Determination of the pressure yielding a specified mean nearest-neighbour distance for Ag2Te (F-43m)

A mean nearest-neighbour distance of 2.8574 Å, within 0.0010 Å, was sought for Ag2Te (F-43m) by varying the pressure. All runs were performed with PBE in GPAW 26.7.0. Results can be obtained at 0, 0.5, 1 and 2 GPa, and at no other settings.

Initially, a value of 2.8734 Å was obtained at 0 GPa. The result up to this point was too high. This, together with the fact that pressure usually brings the atoms closer together, led to 0.5 GPa being calculated next, and 2.8655 Å was obtained. A linear estimate from the last two runs places the target near 1.01 GPa. The run was made at 1 GPa, the closest setting available, and gave 2.8580 Å. This result is within the tolerance, so the search was concluded.